To find which of 16 crystals of four elements reaches an effective hole mass of 0.550 mₑ within 0.070 mₑ, calculations with SCAN in VASP are made candidate by candidate. For each candidate, earlier calculations give the band gap shown in the table.

| candidate | band gap (eV) |
|---|---|
| CaTiAl2O6 (P4/mmm) | 0.53 |
| Sr6BiSbN2 (Fm-3m) | 0.48 |
| K2Be2SbAs (P-6m2) | 0.76 |
| La2YScO6 (P3m1) | 3.96 |
| CsPbI2Br (P4/mmm) | 1.57 |
| KScZr2O6 (Amm2) | 3.91 |
| GaIn4AsP4 (Imm2) | 0.80 |
| Al2BAsP2 (I-4m2) | 1.02 |
| Si2GeSnO8 (Cmmm) | 3.28 |
| LaLuAl2O6 (P-3m1) | 3.91 |
| LuYAl2O6 (P-3m1) | 4.21 |
| MgZnCd2O4 (Amm2) | 0.89 |
| AlIn4AsP4 (Imm2) | 1.13 |
| Ta2PbBi2O9 (I4/mmm) | 2.07 |
| BaNa2SiSe4 (I-42m) | 2.67 |
| La2HS2F (P-6m2) | 2.43 |

Since earlier results for crystals of four elements show a larger band gap mostly going with a larger effective hole mass, the candidates are chosen accordingly.

For La2YScO6, the first candidate, the result is 2.850 mₑ.

Since the result is too high, the next candidate has a smaller band gap. This is Sr6BiSbN2, at 0.48 eV, and it gives 0.214 mₑ.

Taking a straight line through the last two results, a band gap of about 0.92 eV should meet the target. This makes MgZnCd2O4, at 0.89 eV, the next choice, and it gives 0.523 mₑ.

Since this is within the tolerance of the target value, this crystal is the one that was looked for, found after three runs.